### Selection from films with (110) faces that contain copper on the basis of work function

This memo sets out a search among 14 films with (110) faces that contain copper for a work function of 3.694 eV within 0.050 eV, calculating one candidate at a time with PBEsol in VASP 6.6.1.

Values of mean nearest-neighbour distance from earlier calculations are available for all candidates and are given here.

```
candidate     crystal structure    film  mean nearest-neighbour distance (Å)
Al2Cu(110)                 Pmmm   4.3 Å                               2.6481
Al2CoCu(110)             P4/mmm   4.0 Å                               2.4705
In4Cu(110)                 Ccce   5.5 Å                               2.6442
Ni2CuIr(110)               Pmmm   8.4 Å                               2.5082
Al2CuAg(110)               P4mm   7.9 Å                               2.6159
Ti2AlCu(110)               Pmmm   4.6 Å                               2.5601
AlCu(110)                P4/mmm  11.8 Å                               2.5620
Al2CuIr(110)             P4/mmm  12.6 Å                               2.5280
AlNiCu(110)                I4mm   4.1 Å                               2.4009
MgCuSn(110)        half-Heusler   6.5 Å                               2.6228
CuAu(110)                P4/mmm  16.0 Å                               2.6578
LuInCu2(110)            Heusler   4.6 Å                               2.7085
YCu(110)              CsCl type  12.1 Å                               2.8549
Al3CuRu(110)               I4mm   8.8 Å                               2.5268
```

Among films with (110) faces that contain copper, a larger mean nearest-neighbour distance has generally gone with a smaller work function in earlier results, and the search is steered accordingly. The first calculation, for Al2CuIr(110), yields 4.843 eV. The value exceeds the target. We therefore moved to LuInCu2(110), whose mean nearest-neighbour distance is larger at 2.7085 Å, and obtained 3.716 eV. This crystal meets the requirement, and no further candidates need checking.